Screening crystals that contain indium for a desired formation energy

This search covers 15 crystals that contain indium. The target is a formation energy of −1.554 eV/atom, within 0.070 eV/atom, calculated with PBEsol in VASP for one candidate at a time. Earlier calculations give the mean nearest-neighbour distance of each candidate, listed below.

```
candidate             mean nearest-neighbour distance (Å)
Ga3InN4 (P-4m2)                                     1.979
In2SiSnO7 (Cm)                                      1.835
ScIn3N4 (Pm-3m)                                     2.307
AlGaIn3P5 (R3m)                                     2.430
In2CuAu (P-3m1)                                     2.658
InHg2 (I4/mmm)                                      3.149
YInPt2P (P4/nmm)                                    2.629
Al2GaInP4 (P3m1)                                    2.384
Zn4AlInO7 (P6_3/mmc)                                1.955
Al5InSb6 (Pm)                                       2.676
Sc6Al3InN10 (Pm)                                    2.155
AlGa5In2P8 (P3m1)                                   2.387
Al3InAs2P2 (P-4m2)                                  2.434
In2Ni3Cu3 (Pmm2)                                    2.539
LuInRh2Bi (I4mm)                                    2.690
```

Within crystals that contain indium, earlier data show that crystals with a larger mean nearest-neighbour distance mostly also have a higher formation energy. This is used to direct the search.

The first candidate is In2CuAu, whose formation energy comes out as −0.119 eV/atom. The result exceeds the target, so the search turns to a smaller mean nearest-neighbour distance. With Zn4AlInO7, whose mean nearest-neighbour distance is 1.955 Å, the value is −1.832 eV/atom. Drawing a straight line through the two latest results gives a mean nearest-neighbour distance of about 2.069 Å. Sc6Al3InN10, with 2.155 Å, is closest among those left and yields −1.571 eV/atom. This matches the target of −1.554 eV/atom within the tolerance, so the search is complete.